## Search for a target transverse speed of sound among crystals of space group Cm

To find which of 13 crystals of space group Cm reaches a transverse speed of sound of 2.108 km/s to within 0.050 km/s, candidates were calculated in turn using SevenNet-l3i5 as implemented in SevenNet 0.13.0.

Values of the volume per atom from earlier calculations are available for all candidates and are given in the table.

```
candidate     volume per atom (Å³)
TiW3Si5                     14.110
ZrHf6TiN8                   11.576
Fe3Co3Ni4Pd2                11.562
ZrW3Si5                     15.088
YScGa4N6                    13.116
Si4Ge3SnC2                  17.638
NbW2Mo2                     16.405
Al3BiO6                     12.164
MgZn5O6                     12.381
Ta2Nb4S15                   23.280
NbW2C3                      10.808
Zn2GaIn3O8                  12.847
Si2GeSn5                    29.914
```

The choice was guided by earlier results for crystals of space group Cm, in which a larger volume per atom usually accompanied a lower transverse speed of sound. The first candidate is ZrW3Si5, whose transverse speed of sound comes out as 2.460 km/s. As the value is above the target, Si4Ge3SnC2 is chosen next for its larger volume per atom of 17.638 Å³, and it gives 2.709 km/s. For Si4Ge3SnC2, the value went in the opposite direction to that expected, so the volume per atom alone does not determine the outcome. Since the value exceeds the target, the next candidate is Ta2Nb4S15, whose volume per atom is larger at 23.280 Å³. Its result is 2.137 km/s. Its result meets the target of 2.108 km/s within the tolerance, which identifies it as the crystal sought.